Calculations with r2SCAN in VASP are used to determine the biaxial strain in the (110) plane at which ZnCu (CsCl type) attains a volume per atom of 11.901 Å³, to within 0.030 Å³. At our disposal are runs at the settings -3.6, -2.4, -1.2 and 0 % and at no others, and it is within this set that the answer has to be found.

The first run, at 0 %, gives 12.488 Å³. It is known that stretching a crystal usually gives it more volume. With the current value too high, this fixes the side on which the search must continue, and the run with -1.2 % returned 12.309 Å³.

The last two runs, joined by a straight line, suggest that the target is reached at about -3.9 %. We therefore take -3.6 %, the nearest setting, and obtain 11.895 Å³. That is close enough to 11.901 Å³, so no further run is needed.

For reference, the table below lists every run discussed so far, arranged in the sequence in which each was made.

```
strain (%)	volume per atom (Å³)
0	12.488
-1.2	12.309
-3.6	11.895
```